### Finding the biaxial strain in the (001) plane that gives Hf2SiSnO8 (I-4m2) a desired in-plane stress

The question here is at which biaxial strain in the (001) plane the in-plane stress of Hf2SiSnO8 (I-4m2) reaches -5.873 GPa, within 1.000 GPa. Calculations with PET-OMAD-S in UPET are used to answer it. Calculations are available only at the following settings: -3, -1.5, +1.5 and +3 %.

Starting at +1.5 %, the result is 4.797 GPa.

With the result too high, we can rely on a simple physical fact: more stretching needs more tensile stress. The setting that this suggests next is -1.5 %, and it gives -5.581 GPa. This is within the tolerance, so the search ends here after two runs.